## Control of shortest interatomic distance in Ce (fcc) by pressure

The aim is to find the pressure that brings the shortest interatomic distance of Ce (fcc) to 3.27 Å with a tolerance of 0.01 Å. Calculations are carried out at the PBE level in the unnamed plane-wave code. No settings other than -2, -1, 0, 0.3, 1.5, 3, 5 and 10 GPa were included in the calculations.

The search begins at 1.5 GPa, where the value is 3.31 Å. The present value is too high. Because pressure usually brings the atoms closer together, the appropriate next setting is 10 GPa, and this yields 3.16 Å. A linear estimate based on the last two runs places the target near 3.77 GPa. The closest setting available is 3 GPa, which yields 3.27 Å. The result agrees with 3.27 Å to within the tolerance, so the search ends here, after three runs in total.